## Searching crystals of space group I-42d for a crystal with a target reflectance at 589 nm

Goal: a reflectance at 589 nm of 7.43 % (tolerance 0.80 %) among 10 crystals of space group I-42d. Method: HSE06 in VASP, one candidate per run.

The band gap of each candidate is known from earlier calculations and is listed below.

<table>
<tr><th>candidate</th><th>band gap (eV)</th></tr>
<tr><td>InAgSe2</td><td>0.981</td></tr>
<tr><td>ZnSnP2</td><td>1.713</td></tr>
<tr><td>Zn2SiO4</td><td>4.686</td></tr>
<tr><td>ScAgS2</td><td>2.867</td></tr>
<tr><td>MgGeP2</td><td>2.132</td></tr>
<tr><td>MgSiAs2</td><td>1.839</td></tr>
<tr><td>MgSiP2</td><td>2.003</td></tr>
<tr><td>CuBSe2</td><td>2.413</td></tr>
<tr><td>ScCuS2</td><td>2.268</td></tr>
<tr><td>BeGeP2</td><td>1.642</td></tr>
</table>

To choose among the candidates, I rely on earlier results for crystals of space group I-42d, which show that those with a larger band gap mostly have a lower reflectance at 589 nm. My first calculation was for BeGeP2. It gave 26.88 %. The result is above the target. Next came Zn2SiO4, with a larger band gap of 4.686 eV, which gave 6.43 %. The result is below the target. Next came ScAgS2, with a smaller band gap of 2.867 eV, which gave 16.95 %. The search closes without a match. Judging by the guiding rule and what I have computed so far, the band gap of the wanted crystal should be between 2.867 eV and 4.686 eV. Among the candidates I have not yet tried, none lies in this window. The nearest value I obtained was Zn2SiO4's, at 6.43 %.